PaYO4 (I4_1/amd) and biaxial strain in the (001) plane: a step-by-step search for a wanted maximum zone-centre phonon frequency without LO shift

The task is to find the biaxial strain in the (001) plane at which PaYO4 (I4_1/amd) has a maximum zone-centre phonon frequency without LO shift of 625.28 cm⁻¹, give or take 1.00 cm⁻¹. We use PBEsol in the unnamed code and try one setting after another. Only 0, +1.5, +3 and +4.5 % are available as settings for the runs, and any answer must be chosen from among them.

A first run at 0 % gives us 655.20 cm⁻¹.

Since the first run sat at the edge of the available settings and its value was too high, all remaining candidates lie on one side. Of these, +1.5 % comes next, and it gives 644.59 cm⁻¹.

A straight line through the last two runs reaches the target at about +4.2 %. The nearest setting available is +4.5 %, and it gives 625.51 cm⁻¹.

That result is close enough to the target, 625.28 cm⁻¹, and the search ends after three runs.